For MgBi2O6 (P4_2/mnm), the gap between filled and empty levels is to reach 0.622 eV, within 0.007 eV. The share of Bi replaced by As needed for this is found with mTASK calculations in VASP 6.6.1. The crystal structures had been relaxed with r2SCAN before these calculations. The calculations cover only the settings 0, 6.25, 12.5 and 25 %.

At 6.25 %, the first run gives 0.654 eV. This is too high. One run does not show which way to go. So a second run is made at 12.5 %. It gives 0.621 eV. With this, the target is reached. Two runs were needed in total. Interpolation between the runs puts the exact value of 0.622 eV at about 12.31 %.